Finding a crystal with a target shear modulus among crystals with the wurtzite structure

Using MACE-MPA-0 in MACE, we compute the shear modulus of 10 crystals with the wurtzite structure one by one until a candidate reaches 13.95 GPa within 2.00 GPa. Earlier calculations provide the volume per atom of each candidate, listed in the following table.

```
candidate  volume per atom (Å³)
CuCl                     20.062
GaSb                     29.719
BeS                      14.680
InAs                     29.736
HgO                      18.658
BeO                       7.070
BeTe                     23.372
AlP                      20.796
BeSe                     17.905
HgSe                     31.079
```

The choice of candidates follows a trend seen in earlier results for crystals with the wurtzite structure. In these, a larger volume per atom usually comes with a lower shear modulus. The search begins with BeTe, which yields 36.17 GPa. A larger volume per atom should lower the result, so we calculate GaSb, with 29.719 Å³, and find 26.51 GPa. The value exceeds the target. We therefore choose HgSe, whose volume per atom is larger at 31.079 Å³, and obtain 12.58 GPa. This crystal is therefore the one we look for, and the search ends.